Using the unnamed code and PBEsol, we sought the strain along [0001] under uniaxial stress at which the maximum zone-centre phonon frequency without LO shift of MgSiO3 (R-3) comes to 759 cm⁻¹, with a tolerance of 1 cm⁻¹. Runs are available only at -2, -1, 0, +1 and +2 %.

The first run, at 0 %, gives 773 cm⁻¹. That is too high, and one run does not show which way to go, so a second run follows at −2 %. It gives 788 cm⁻¹.

A straight line through the last two runs reaches the target near +1.9 %. The nearest available setting, +2 %, gives 759 cm⁻¹. That matches 759 cm⁻¹ within tolerance, so the search stops here, after three runs.